Among 11 crystals that contain aluminium, we look for one whose formation energy is 0.13 eV/atom, allowing 0.02 eV/atom. Each candidate's formation energy is calculated in turn using r2SCAN in the unnamed plane-wave code. From earlier calculations, the mean nearest-neighbour distance of each candidate is already known, and the values are listed below.

\begin{tabular}{lr}
\hline
candidate & mean nearest-neighbour distance (Å) \\
\hline
Al4Rh3Ru (Im-3m) & 2.577 \\
Al2Ga3InP6 (C2) & 2.378 \\
Al3InSb2P2 (R3m) & 2.485 \\
BeAl2SiP4 (I-42m) & 2.259 \\
AlIn3 (Cu3Au type) & 3.237 \\
AlGa3Sb2P2 (Cm) & 2.449 \\
Al5Sb4As (I-4) & 2.575 \\
AlCd2Cu5 (I4/mmm) & 2.559 \\
NbAlMoC (P-6m2) & 2.307 \\
Al3As2P (Cmc2\_1) & 2.401 \\
TiAl5 (C2/m) & 2.784 \\
\hline
\end{tabular}

To decide which candidate to try, we rely on earlier results for crystals that contain aluminium, in which those with a larger mean nearest-neighbour distance mostly also have a higher formation energy.

NbAlMoC is calculated first, and its formation energy is −0.41 eV/atom. As this falls short, the next choice is TiAl5, whose mean nearest-neighbour distance of 2.784 Å is larger, and its result is −0.16 eV/atom. The result is too low, so we pick AlIn3, which has a larger mean nearest-neighbour distance of 3.237 Å. Its calculation gives 0.14 eV/atom. We have therefore found the crystal in question and can stop here.